### Among crystals of three elements: finding a crystal with a given band gap

The task was to find a crystal with a band gap of 1.151 eV, within 0.200 eV, among 12 crystals of three elements. Calculations used AM05 in SIESTA 5.4.2, one crystal after another.

The mean atomic mass did not need calculating. It was known for all candidates, as follows.

| candidate | mean atomic mass (u) |
|---|---|
| Sr2MoO4 (I4/mmm) | 47.9 |
| MgCdO2 (P4/mmm) | 42.2 |
| La3ScO6 (R3) | 55.8 |
| Pb2TeSe (P3m1) | 155.2 |
| HfNb2N3 (P4/mmm) | 67.7 |
| SrTiO3 (I4/mcm) | 36.7 |
| WSiC2 (P3m1) | 59.0 |
| Ti3GeO8 (R3m) | 28.7 |
| Si3GeO8 (P3) | 23.7 |
| ZrTiO4 (Pmma) | 33.8 |
| Cs2PdCl6 (Fm-3m) | 65.0 |
| GaCu3N (Pm-3m) | 54.9 |

For crystals of three elements, earlier data linked mean atomic mass and band gap. A higher mean atomic mass mostly came with a smaller band gap. That guided which candidate we tried.

First came La3ScO6. Its band gap was 4.028 eV.

That was too high. So a crystal with a higher mean atomic mass came next: Pb2TeSe, with 155.2 u. It gave 1.034 eV.

This crystal met the target of 1.151 eV. The search ended.